This part asks at which biaxial strain in the (0001) plane the volume per atom of AlBiO3 (R3m) comes to 11.662 Å³, with a tolerance of 0.060 Å³. To answer this, calculations were run with PBE+D3(BJ) in Quantum ESPRESSO 7.5. It should be kept in mind that runs are possible only at -1.5, 0, +1.5 and +3 %.

The first run, at +3 %, gives 11.829 Å³.

Because stretching a crystal usually gives it more volume, and the value at this point is too high, it makes sense to move to +1.5 %. This run gave 11.524 Å³. No setting gives a result within the tolerance. The settings +1.5 % and +3 % are next to each other, and the target of 11.662 Å³ falls between their results. Of the two, +1.5 % comes closest with 11.524 Å³, and a linear interpolation places the target at roughly +2.2 %.